We sought, among 14 crystals of space group C2/m, a crystal with a bulk modulus of 264.9 GPa to within 8.0 GPa. Candidates were calculated one after another with PET-OMat-S using UPET.

As a starting point, the table below lists the mean nearest-neighbour distance of each candidate as obtained in earlier calculations.

```
candidate   mean nearest-neighbour distance (Å)
Ta2Nb3N5                                   2.17
Nb6C5N                                     2.21
FeCo3                                      2.48
Si5Pb                                      2.41
ZrTi2MoC4                                  2.18
CrNiB8                                     1.79
Hf2TiMoC4                                  2.22
YSc6GaN8                                   2.20
ZrHfCo4Si4                                 2.37
Fe2Ni4Pt3                                  2.58
MnCoNi2                                    2.48
MnNiSb6                                    2.58
TiNi4Mo                                    2.55
Ca2ZrPtO6                                  2.12
```

Earlier results for crystals of space group C2/m show that those with a larger mean nearest-neighbour distance mostly have a lower bulk modulus. This trend was used to guide the choice among the candidates.

1. The calculation for Ta2Nb3N5, taken first, gives 288.7 GPa.
2. To lower the result, we selected a crystal with a larger mean nearest-neighbour distance: Hf2TiMoC4, at 2.22 Å. Its calculation yields 261.0 GPa.

This crystal thus satisfies the target of 264.9 GPa within the tolerance and is the one sought.